## Finding the biaxial strain in the (0001) plane at which ZnCuS2 (P3m1) reaches a target volume per atom

The aim is to find the biaxial strain in the (0001) plane at which ZnCuS2 (P3m1) has a volume per atom of 18.56 Å³, to within 0.05 Å³. I use r2SCAN in the unnamed code. Available settings: 0, +1, +2 and +3 %. Calculations at other settings are not possible.

Starting at +1 %, I get 18.66 Å³. So far the result is too high. Because stretching a crystal usually gives it more volume, the next run used 0 %. It gives 18.41 Å³. I found no setting that works. The target of 18.56 Å³ lies between the results for 0 % and +1 %, which are neighbours in the list, yet both miss the tolerance. Closest: +1 %, with 18.66 Å³. Linear interpolation puts the target near +0.6 %.